### In search of the right thickness of a film with (11-20) faces: the band gap of InF3 (R-3c)

My question here is simple: what thickness of a film with (11-20) faces brings the band gap of InF3 (R-3c) to 3.137 eV, give or take 0.030 eV? To find out, I ran PBEsol calculations in the unnamed plane-wave code. Only the following settings could be computed: 5.4, 8.1, 10.8 and 13.5 Å.

The first calculation, at 13.5 Å, comes out at 2.856 eV. Because I had started at an extreme setting and fallen short, there was only one direction left to go. I moved to 8.1 Å and obtained 3.117 eV. That is close enough to the target of 3.137 eV, so the search ends after two runs.